Matching a wanted density of states near the Fermi level among crystals of space group P4mm

Using PBEsol in GPAW, I searched 12 crystals of space group P4mm for a density of states near the Fermi level of 0.864 states/eV per atom, within 0.020 states/eV per atom, one calculation at a time. Earlier calculations already give the volume per atom of each candidate, and I have collected them in the table below.

| candidate | volume per atom (Å³) |
|---|---|
| TiNb2CoCu6 | 12.981 |
| Ga4NiCu4Ir | 12.925 |
| Mn3Ir3Sn2 | 14.732 |
| In4Au3Sn | 21.700 |
| RuSbO3 | 12.363 |
| BaPd2TeC | 20.497 |
| CrFeNiCu | 11.009 |
| Mn3GaCo3Ge | 11.523 |
| NaSr2SiBr | 42.279 |
| MnFe2Co5Pt2 | 11.846 |
| AlGaIrRu | 13.419 |
| ZnFeCuMo | 12.852 |

For crystals of space group P4mm, earlier results show a clear tendency: a larger volume per atom mostly comes with a lower density of states near the Fermi level. I let this guide the choice.

1. The first candidate is Ga4NiCu4Ir, and its density of states near the Fermi level comes out as 0.426 states/eV per atom.
2. Since the value is too low, I chose CrFeNiCu, with a volume per atom of 11.009 Å³, which is smaller. The result is 1.011 states/eV per atom.
3. A straight line through the last two results puts the target at a volume per atom of about 11.490 Å³. Of the remaining candidates, Mn3GaCo3Ge comes nearest (11.523 Å³), and it gives 0.875 states/eV per atom.

With this, the search is over: this crystal is the one I was after.